Determination of the biaxial strain in the (001) plane at which Ba2ZrTiO6 (P4/mmm) reaches a target density

The question is at which biaxial strain in the (001) plane the density of Ba2ZrTiO6 (P4/mmm) equals 6.321 g/cm³, to within 0.020 g/cm³. It is answered by PBE calculations carried out in VASP 6.6.1. Runs are available only at the following settings: -4.5, -3, -1.5 and 0 %.

First run: setting 0 %, result 5.960 g/cm³. The current result is too low. It is known that stretching a crystal usually lowers its density. Accordingly, −3 % is chosen next. Result: 6.208 g/cm³.

A straight line through the two most recent results crosses the target at approximately −4.4 %. Calculated at −4.5 %: 6.332 g/cm³. This value lies within the tolerance around the target of 6.321 g/cm³, so the search stops here.

Summary of all runs, in the order carried out:

| strain (%) | density (g/cm³) |
|---|---|
| 0 | 5.960 |
| −3 | 6.208 |
| −4.5 | 6.332 |